### Target mean nearest-neighbour distance of GeO2 (rutile): search over the biaxial strain in the (100) plane

This search seeks the biaxial strain in the (100) plane for which the mean nearest-neighbour distance of GeO2 (rutile) equals 1.900 Å within 0.001 Å. All runs are r2SCAN+D3(BJ) calculations in VASP. Only the settings -0.75, 0, +0.75 and +1.5 % are available for calculation.

At 0 %, the first run yields 1.885 Å. The last result was too low. The relevant physical fact is that stretching a crystal usually moves its atoms apart. Accordingly, +1.5 % was chosen next. This run gave 1.900 Å. This is within the tolerance. The search is complete.